The target is an elastic constant C11 of 277 GPa, within 7 GPa, among 15 crystals that contain arsenic. Each candidate's elastic constant C11 is calculated in turn with PBE in VASP. Previous calculations provide the volume per atom for all candidates, as follows:

| candidate | structure | volume per atom (Å³) |
|---|---|---|
| Al4GaAs4P | R3m | 23.0 |
| Al3Ga2AsP4 | R3m | 21.4 |
| Li2PbAsN | P4/mmm | 16.4 |
| Al3SbAs2 | I-4m2 | 25.7 |
| AlGeAsSe | P4/mmm | 20.4 |
| Ga3BiAs2 | I-4m2 | 26.8 |
| Ga2In3AsP4 | R3m | 24.8 |
| Al4As3P | P-43m | 22.8 |
| NbAsO5 | P4/nmm | 13.6 |
| Al5As2P3 | R3m | 21.9 |
| Li2TaAsO6 | P4/m | 10.5 |
| Al5As4P | R3m | 23.0 |
| Mg2AsI | R3m | 33.1 |
| B4SbAsP2 | R3m | 13.9 |
| Li2NbAsO6 | R3 | 10.7 |

Among crystals that contain arsenic, a larger volume per atom has mostly gone with a lower elastic constant C11 in earlier results. That guided the choice here.

The first candidate is Li2NbAsO6, with an elastic constant C11 of 227 GPa.

The result is below the target, so I took Li2TaAsO6, with a smaller volume per atom of 10.5 Å³. It gives 277 GPa.

So this crystal is the one that was wanted, and no further candidates need to be checked.